Question: which of 13 films that contain gallium has an electron affinity of 4.216 eV, within 0.040 eV? The electron affinity is calculated with r2SCAN in GPAW, one candidate at a time. The crystal structures come from an earlier relaxation with LDA.

Earlier calculations give the band gap of each candidate:

```
candidate        crystal structure                     film  band gap (eV)
Ga2O3(100)                       –  12 Å, Ga at the surface           3.11
GaN(110)                         –   8 Å, Ga at the surface           2.11
Ga3In2N5(110)                    –   8 Å, In at the surface           0.28
GaBP2(11-20)                   R3m                    7.0 Å           1.00
Ga3AlAs4(010)                   Cm                    9.9 Å           1.64
Ga3AsP2(100)                 I-4m2                    7.7 Å           1.31
Ga3InO6(100)                     –  12 Å, In at the surface           2.89
GaP(10-10)                wurtzite                    9.9 Å           1.69
GaAs(110)                     Pa-3                    9.7 Å           0.65
Ga3SbAsP(11-20)               P3m1                    8.0 Å           1.10
AlGa3O6(100)                     –  12 Å, Al at the surface           3.51
GaInBiAs(11-20)               P3m1                    4.3 Å           1.62
GaAlAs2(010)                    Cm                   17.9 Å           1.58
```

For films that contain gallium, earlier results indicate that the electron affinity is mostly smaller where the band gap is larger. The search uses this to decide which candidate to try.

First candidate: Ga3SbAsP(11-20), with 4.009 eV.

Too low, so the search moves to a smaller band gap. Ga3In2N5(110) has 0.28 eV and gives 4.392 eV.

By a straight line through the two latest results, the target lies near a band gap of 0.66 eV. GaAs(110) is closest among the rest, at 0.65 eV, and gives 4.250 eV.

This is the one that was looked for, with the target of 4.216 eV met.